Finding the biaxial strain in the (010) plane that gives W3MoS8 (Pmm2) the wanted minimum direct gap

I ran PBE+D3(BJ) in GPAW to find the biaxial strain in the (010) plane at which W3MoS8 (Pmm2) reaches a minimum direct gap of 1.148 eV. The tolerance was 0.010 eV. The settings available to me are -3.6, -2.4, -1.2 and 0 %, and nothing in between.

At 0 %, the first result is 1.423 eV. My first run sat at the very end of the available settings. Its value came out too high. So the search can only move in one direction. I ran -1.2 % next. The result is 1.331 eV. A straight line through the last two runs reaches the target at about -3.6 %. The nearest available setting is -3.6 %, which gives 1.145 eV. That is within the tolerance, so the search stops here.